The aim is to find, among 11 films with (010) faces, one whose minimum direct gap comes to 0.66 eV, within 0.08 eV. I ran LDA in CP2K for one candidate at a time. Earlier calculations give the mean nearest-neighbour distance for all candidates. I list them below.

```
candidate,crystal structure,film,mean nearest-neighbour distance (Å)
ZnCdSe2(010),Pmc2_1,21.6 Å,2.47
In2IBr(010),Amm2,4.6 Å,2.99
CdSiN2(010),Pna2_1,13.3 Å,1.83
K3S2Cl3O7(010),–,"8 Å, S at the surface",1.79
Al5SbAs2P2(010),Imm2,8.1 Å,2.39
AlB2N3(010),Cm,7.9 Å,1.52
Y2Al4Ga3N9(010),–,"14 Å, Y at the surface",1.92
AlGa2As3(010),Imm2,6.0 Å,2.43
Ge2TeS(010),Cm,6.0 Å,2.47
YSc2N3(010),Immm,4.6 Å,2.13
GaIn2As3(010),Imm2,12.6 Å,2.50
```

I chose candidates using a trend from earlier results for films with (010) faces. Within this group, a larger mean nearest-neighbour distance is mostly accompanied by a smaller minimum direct gap.

First I calculated AlB2N3(010) and got 2.55 eV.

Too high. I picked Al5SbAs2P2(010) next, with a larger mean nearest-neighbour distance of 2.39 Å, and obtained 1.03 eV.

Following a straight line through the last two results leads to a mean nearest-neighbour distance of about 2.60 Å. I ran GaIn2As3(010), the nearest remaining candidate at 2.50 Å, and obtained 0.47 eV.

That is too low, so I moved to a crystal with a smaller mean nearest-neighbour distance: AlGa2As3(010), at 2.43 Å. It gave 0.68 eV.

That matches the target of 0.66 eV within the tolerance, which makes this crystal the one sought. The search took four runs.